Calculations with PBEsol in GPAW are used to find a suitable pressure for Rb12IBr10Cl (C2/m). The target is a volume per atom of 31.49 Å³. The tolerance is 0.30 Å³. Only the settings 0, 1.5, 3 and 4.5 GPa are available for runs.

Run one uses 0 GPa. It yields 34.10 Å³.

The current value is too high. It is known that pressure lowers the volume per atom. The search therefore moves to 3 GPa, which gives 30.01 Å³.

Fitting a straight line to the last two runs gives an estimate of 1.9 GPa. The run is made at 1.5 GPa, the nearest available setting. The result is 31.68 Å³.

This value, 31.68 Å³ at 1.5 GPa, lies within the tolerance. The search is complete after three runs.